We're looking through 16 crystals of three elements for a mean nearest-neighbour distance of 2.3434 Å, with a tolerance of 0.0400 Å. The mean nearest-neighbour distance of each candidate is calculated with r2SCAN in the unnamed plane-wave code as we go. The table gives the mean atomic mass for all the candidates, known beforehand.

| candidate | structure | mean atomic mass (u) |
|---|---|---|
| FeNiPt2 | P4/mmm | 126.17 |
| YMgAg | P-62m | 73.69 |
| Al3As2P | P3m1 | 43.63 |
| In5Au6Bi | R32 | 163.74 |
| Ga2CO | P3m1 | 41.86 |
| HfMoN2 | P312 | 75.61 |
| HfNi2Si2 | I4/mmm | 70.41 |
| Sc2AsO | R-3m | 45.21 |
| TiAu3Pt5 | Imm2 | 179.35 |
| TaAlO4 | Pbcn | 45.32 |
| WMoSe6 | P4/n | 94.20 |
| ZnPbTe2 | I4/mcm | 131.94 |
| TiVO4 | I-4m2 | 27.13 |
| In3SbTe2 | Immm | 120.24 |
| Ga5As3P2 | R3m | 63.53 |
| La2B3C | Amm2 | 53.71 |

Here is what guides the choice: among crystals of three elements, a higher mean atomic mass mostly goes with a larger mean nearest-neighbour distance, going by earlier results. Starting with In5Au6Bi, we get a mean nearest-neighbour distance of 2.8041 Å. The result exceeds the target, and the search turns to a lower mean atomic mass. The choice is In3SbTe2, at 120.24 u, which yields 3.0473 Å. So In3SbTe2 is a step the wrong way, which tells us there's more to this than the mean atomic mass. Since the value is above the target, the search moves to a lower mean atomic mass. Ga2CO, at 41.86 u, yields 1.9658 Å. A straight line through the last two results puts the target at a mean atomic mass of about 69.23 u. Of the candidates left, HfNi2Si2 is nearest, at 70.41 u, and gives 2.3712 Å. Here we have it: this crystal is the one we wanted.